InTe (rock salt): the thickness of a film with (110) faces that gives a chosen mean nearest-neighbour distance

The mean nearest-neighbour distance of InTe (rock salt) should reach 3.0193 Å within 0.0040 Å. The thickness of a film with (110) faces is varied to find the point. Method: PBEsol, program: Quantum ESPRESSO. The choice is limited to 4.4, 8.7, 13.1 and 17.4 Å. Runs at other settings are not possible.

The search starts at 13.1 Å, which gives 3.0053 Å. Below target. With one point the trend is unknown, so 4.4 Å is tried next. Result: 2.9318 Å. The change was in the wrong direction. A run at 17.4 Å, on the other side, gives 3.0171 Å. The target was 3.0193 Å. This result is within the tolerance. No further runs are needed.